**Minimum direct gap of AlIn3P4 (P-43m) as a function of strain along [111] under uniaxial stress**

The question is this. At what strain along [111] under uniaxial stress does the minimum direct gap of AlIn3P4 (P-43m) reach 2.20 eV, within 0.01 eV? We answer it with GLLB-SC calculations in GPAW 26.7.0. The geometries come from an earlier relaxation with r2SCAN. Calculations can be run at -3, -2, -1 and 0 %, and at no other setting.

Run one, at 0 %, returns 2.29 eV. Starting at an extreme setting gave a value that was too high. Only one direction is now open. The next run uses -2 % and returns 2.21 eV. The result falls within the tolerance. No further runs are needed.